## Selection of a crystal by elastic constant C13 from crystals that contain zinc

Calculations with PBE in SIESTA are made for one candidate at a time, to find which of 11 crystals that contain zinc has an elastic constant C13 of 83 GPa within 3 GPa.

The candidates are listed below together with their mean nearest-neighbour distance, taken from earlier calculations.

| candidate | mean nearest-neighbour distance (Å) |
|---|---|
| ZnCdO2 (R3m) | 2.05 |
| ZnGeN2 (R-3m) | 2.11 |
| MgZnNF (P3m1) | 1.98 |
| Zn3HgSeS3 (P3m1) | 2.42 |
| MgZnSe2 (R3m) | 2.52 |
| Zn4CdS5 (I-4m2) | 2.37 |
| HfZnO3 (R3c) | 2.03 |
| ZnSiN2 (P3m1) | 1.80 |
| ZnHgS2 (P3m1) | 2.44 |
| ZnCd2Te3 (I-4m2) | 2.79 |
| Ca4Li2ZnCd (R-3m) | 3.25 |

Earlier results for crystals that contain zinc indicate that a larger mean nearest-neighbour distance mostly comes with a lower elastic constant C13, and the candidates are chosen with this in mind.

As the first candidate, ZnCdO2 is calculated, and its elastic constant C13 comes out as 102 GPa. The value lies above the target. The next candidate, Zn4CdS5, has a larger mean nearest-neighbour distance (2.37 Å) and yields 67 GPa. From a linear estimate through the last two results, the target corresponds to a mean nearest-neighbour distance of about 2.22 Å. The closest remaining candidate is ZnGeN2, with 2.11 Å, which yields 83 GPa. The target is met by this crystal, so no further candidates are examined.